So, for Ni4SiGe3 (Pm), we're looking for the biaxial strain in the (100) plane where the density comes out at 7.92 g/cm³, within 0.01 g/cm³. Each run is a PBEsol calculation in Quantum ESPRESSO 7.5. Our options for the calculation are -2.4, -1.6, -0.8 and 0 %. Any answer has to be one of these.

Starting with 0 %, the result is 7.81 g/cm³. With the value too low, and given that stretching a crystal usually lowers its density, the next setting to try is -1.6 %. It gives 7.90 g/cm³.

We moved toward the target but fell short. Continuing in the same direction to -2.4 % gives 7.96 g/cm³. Between -2.4 % and -1.6 % the result crosses 7.92 g/cm³, but those are neighbouring settings and neither lands within the tolerance. We stop here. The best we have is -1.6 %, giving 7.90 g/cm³, and a linear estimate puts the crossing at about -1.87 %.